Screening crystals of space group P6/mmm by mean nearest-neighbour distance

This search goes through 12 crystals of space group P6/mmm to find one with a mean nearest-neighbour distance of 2.5539 Å, within 0.0300 Å. Candidates are calculated one by one with PET-MAD-S 1.6, using UPET. We already know the mean atomic mass of each candidate. These values are listed here.

```
candidate	mean atomic mass (u)
KAs4IO6	46.81
WS3	70.00
KAs4ClO6	39.19
Li2Ag	40.58
Ti4Al3	38.92
Nb4Al3	64.65
Sr2PtGe3	98.04
BaSrPt10	181.31
NbAl2	48.96
Sn	118.71
KAs4BrO6	42.89
LiMgC12	12.53
```

Among crystals of space group P6/mmm, a higher mean atomic mass mostly goes with a larger mean nearest-neighbour distance, as earlier results show. We use this to choose among the candidates.

1. First, Nb4Al3 is calculated. The result is a mean nearest-neighbour distance of 2.6308 Å.
2. The value exceeds the target, so a crystal with a lower mean atomic mass comes next. For NbAl2, with 48.96 u, the result is 2.6496 Å.
3. Against the expected tendency, NbAl2 moved the result away from the target. The mean atomic mass alone does not determine the outcome. The search goes on. To lower the result, we choose a lower mean atomic mass. The candidate Ti4Al3 (38.92 u) gives 2.5595 Å.

The value is within the tolerance. This crystal is therefore the one sought, and the search ends after three runs.